**Finding the pressure that gives AlGaAsP (Pmm2) a chosen band gap**

Our task is to find the pressure at which AlGaAsP (Pmm2) has a band gap of 2.488 eV, within 0.006 eV. Calculations with B3LYP, run in VASP, will answer it. We did not relax the structures with the same method: that step had already been done with PBEsol. We can carry out runs at 0, 1.5, 3 and 4.5 GPa and at no other settings.

We begin at 0 GPa and obtain 2.534 eV. An extreme setting was used first, and it produced a value above what we want. The search can only go one way from there. The next run, with 3 GPa, gives 2.468 eV. By a straight-line estimate from the two latest runs, we need about 2.1 GPa. The closest setting is 1.5 GPa, which gives 2.500 eV. Between 1.5 GPa and 3 GPa the result passes 2.488 eV, but there is no setting in between to try, and neither end lies close enough. We report 1.5 GPa as the closest, with 2.500 eV. A linear estimate places the target near 2.1 GPa.